At what pressure does the volume per atom of WMoN (R3m) come to 11.766 Å³, within a tolerance of 0.010 Å³? Calculations with PBEsol in GPAW are used to find out. For this question the available runs cover 0, 1.5, 3, 4.5 and 6 GPa only.

At 0 GPa, the starting point, the calculation yields 11.821 Å³. So far the result is too high. It is known that pressure lowers the volume per atom, so 1.5 GPa is the natural next step, and it gives 11.771 Å³. With this the result falls inside the tolerance, so no further runs are needed.